Screening crystals of space group P4/mmm for a target mean nearest-neighbour distance

Runs with PBE in the unnamed plane-wave code are made on 8 crystals of space group P4/mmm, one candidate at a time, to find one with a mean nearest-neighbour distance of 2.631 Å to within 0.020 Å. Known values of mean atomic mass for all candidates:

```
candidate   mean atomic mass (u)
YScAl2O6                      28
ZrRuPb2O6                     70
Ba3Ti2TaO9                    56
CsLiCoF4                      39
YGa5Co                        71
Nb2SiC                        56
MnAl2Cu                       43
LiSbSe2                       72
```

Among crystals of space group P4/mmm, a higher mean atomic mass has mostly gone with a larger mean nearest-neighbour distance in earlier results. The search uses this as a guide.

The calculation for YScAl2O6, the first candidate, gives 1.984 Å. That is too low, so a crystal with a higher mean atomic mass is next: ZrRuPb2O6, whose mean atomic mass is 70 u. It gives 2.183 Å. Since that is too low, LiSbSe2 is run next for its higher mean atomic mass (72 u). It gives 2.777 Å. Above target, hence a candidate with a lower mean atomic mass: YGa5Co, with 71 u, giving 2.623 Å. This crystal is the one sought, and the search ends.